We searched for the pressure at which GaN (wurtzite) had a density of 6.47 g/cm³, allowing a deviation of 0.02 g/cm³. All runs used PBEsol in Quantum ESPRESSO. We could only run calculations at 0, 3, 6, 9 and 12 GPa, so we limited the search to these settings.

We started at 0 GPa and got 6.11 g/cm³. At this point the value was too low. We knew that pressure raises the density, so we chose 6 GPa as the next setting, on the side that this pointed to. It gave 6.29 g/cm³. From the last two points, a straight line gave about 12.0 GPa for the target. The nearest available setting was 12 GPa. It gave 6.46 g/cm³. The value lay within the tolerance, and the search was complete after three runs.

To review the procedure, the table below shows every run in the order in which it was performed.

| pressure (GPa) | density (g/cm³) |
|---|---|
| 0 | 6.11 |
| 6 | 6.29 |
| 12 | 6.46 |